Among 14 films with (0001) faces, the search looks for one with an ionisation energy of 4.92 eV (within 0.20 eV). Each candidate is calculated separately with WC in GPAW 26.7.0. The calculations use structures that had first been relaxed with PBE.

Previous calculations provide the band gap of each candidate. They are summarised in the table below.

| candidate | crystal structure | film | band gap (eV) |
|---|---|---|---|
| Rb2KBi(0001) | – | 12 Å, K at the surface | 0.166 |
| GeO2(0001) | P3_221 | 9.6 Å | 3.385 |
| Tl6TeO6(0001) | R-3 | 11.2 Å | 1.699 |
| SiO2(0001) | – | 9 Å, O at the surface | 3.646 |
| SrCd2P2(0001) | P-3m1 | 14.6 Å | 0.602 |
| AlGaO3(0001) | R-3 | 4.5 Å | 2.734 |
| Rh2O3(0001) | R-3c | 9.3 Å | 0.409 |
| Si5Se2O8(0001) | – | 9 Å, Se at the surface | 2.356 |
| Si3N4(0001) | P6_3/m | 4.4 Å | 1.241 |
| SnO2(0001) | P3_221 | 10.6 Å | 1.723 |
| CsRb2Bi(0001) | – | 12 Å, Cs at the surface | 0.149 |
| Si5S2O8(0001) | – | 9 Å, S at the surface | 2.849 |
| Ge3N4(0001) | P6_3/m | 4.7 Å | 0.394 |
| Si(0001) | P6_3/mmc | 6.4 Å, H-capped | 1.126 |

For films with (0001) faces, the band gap and the ionisation energy have mostly risen together in earlier results. Those with a larger band gap tend to have a higher ionisation energy, and this guides the choice.

1. Si3N4(0001) is calculated first, with a result of 5.89 eV.
2. Too high, so the next choice is SrCd2P2(0001), whose band gap is smaller (0.602 eV). The result is 4.27 eV.
3. Drawing a straight line through the last two points gives a band gap of roughly 0.858 eV for the target, and the nearest remaining candidate, Si(0001) (1.126 eV), yields 4.74 eV.

This is the crystal that was looked for, found after three runs.